This section looks for a density of 2.9 g/cm³, within 0.1 g/cm³, among 12 crystals that contain fluorine. We compute the density of each candidate separately, with PBE+U in SIESTA. The mean atomic mass of each candidate is already known. The table lists it.

| candidate | mean atomic mass (u) |
|---|---|
| CsRbMnF6 (F-43m) | 43.03 |
| Cs2LiFeF6 (P-3m1) | 44.26 |
| Rb3RuF6 (I4/mmm) | 47.15 |
| RbKNiF6 (F-43m) | 33.03 |
| CsCdF3 (cubic perovskite) | 60.46 |
| Rb2LiFeF6 (P-3m1) | 34.77 |
| CsKMnF6 (F-43m) | 37.88 |
| K2MnF4 (I4/mmm) | 29.88 |
| HfNF (half-Heusler) | 70.50 |
| Cs2NaFeF6 (Fm-3m) | 45.86 |
| Cs2NaBiF6 (Fm-3m) | 61.18 |
| ZrNF (half-Heusler) | 41.41 |

Earlier work on crystals that contain fluorine shows a trend. A higher mean atomic mass mostly comes with a higher density. The next candidate is chosen with this in mind.

The search begins with Cs2NaFeF6, which gives a density of 4.5 g/cm³.

Since the result is too high, CsKMnF6 comes next. Its mean atomic mass of 37.88 u is lower. The calculation gives 3.4 g/cm³.

From the last two results, a linear estimate gives a mean atomic mass of about 34.25 u. Among the remaining crystals, Rb2LiFeF6 is nearest, at 34.77 u. The calculation gives 3.5 g/cm³.

The calculation for Rb2LiFeF6 moved away from the target. So the rule based on the mean atomic mass does not always hold. The search proceeds. Since the result is too high, K2MnF4 comes next. Its mean atomic mass of 29.88 u is lower. The calculation gives 2.9 g/cm³.

This crystal meets the target of 2.9 g/cm³. No more candidates need testing.